**Setting the lattice parameter a of Na2H2SeO (Pm) through the pressure**

The goal is a lattice parameter a of 3.4056 Å for Na2H2SeO (Pm), within 0.0200 Å. We look for the pressure that gives it. The runs use LDA in GPAW. There are runs at 0, 4, 8 and 12 GPa. Those are the only settings we can use.

The first run is at 0 GPa. It gives 3.6713 Å. The value came out too high. What we know is that pressure usually shortens the lattice parameters. So 4 GPa is the sensible next step. It gives 3.4871 Å. We moved toward the target but stopped short. The next run is at 12 GPa, further on. That gives 3.3537 Å. From a straight line through the last two runs, the target sits at roughly 8.9 GPa. Running at 8 GPa, the closest option, gives 3.4085 Å. This meets the target 3.4056 Å within the tolerance. No more runs are needed.